The task is to find the share of N replaced by P that gives BN (zinc blende) a mean nearest-neighbour distance of 1.670 Å, to within 0.020 Å. The mean nearest-neighbour distance is calculated with PBEsol in ABINIT 10.8.3. Calculations can be run only at the settings 0, 25, 50, 75 and 100 %.

The search starts at 100 %, where the value is 1.958 Å. The opening run sat at one end of the range of settings. Its value is too high. This leaves only the settings on one side. The search continues with 75 %, which yields 1.781 Å. The last two runs define a straight line. It meets the target at roughly 59 %, so the next run is at 50 %. The value is 1.728 Å. A straight line through the last two runs reaches the target at about 23 %. The nearest available setting is 25 %, and it gives 1.660 Å. With this result the target is met within the tolerance. In total the search took four runs.